The aim here is to find the thickness of a film with (11-20) faces at which the ionisation energy of CdTe (wurtzite) comes to 5.291 eV, within 0.006 eV. Each step is an RPBE+D3 calculation run in VASP 6.6.1. The geometries used here come from an earlier relaxation with PBE. Calculations are available only at 7, 9.3, 11.7 and 14 Å, so the answer has to be one of these settings.

The search opens with a run at 11.7 Å, which gives 5.310 eV. We are above the target, but one result is not enough to fix the direction. A run at 7 Å gives 5.412 eV.

That moved us away from the target, so we go to the other side, to 14 Å, and obtain 5.291 eV. This lies within the tolerance, so 5.291 eV counts as reached after three runs in total.